Among 11 crystals that contain oxygen, one was sought whose density came to 6.6 g/cm³, to within 0.1 g/cm³. The candidates were calculated one by one with PET-OMAD-S, using UPET.

Before the search, the mean atomic mass of every candidate was available. These values are listed in the table that follows.

| candidate | structure | mean atomic mass (u) |
|---|---|---|
| Ba2WMoO8 | I-4 | 56.87 |
| NbVO5 | Cm | 31.98 |
| PbTiO3 | I4/m | 60.61 |
| MgCdO2 | Pmmn | 42.18 |
| HfSiO4 | I4_1/amd | 45.10 |
| CaTi2PbO6 | P4/mmm | 43.90 |
| VGaO4 | Cmcm | 30.78 |
| AlGaIn2O4 | P-31m | 48.79 |
| Mg2Pt3O8 | P6_3mc | 58.60 |
| CaSeO4 | I4_1/a | 30.51 |
| GaPO4 | P3_121 | 27.45 |

Among crystals that contain oxygen, a higher mean atomic mass had mostly gone with a higher density in earlier results. The choice of candidates followed this trend. For CaSeO4, the first candidate, the density was 4.1 g/cm³. Too low a value led to AlGaIn2O4, whose mean atomic mass of 48.79 u was higher. The calculation gave 6.6 g/cm³. This crystal was therefore the one sought, and the search ended after two runs.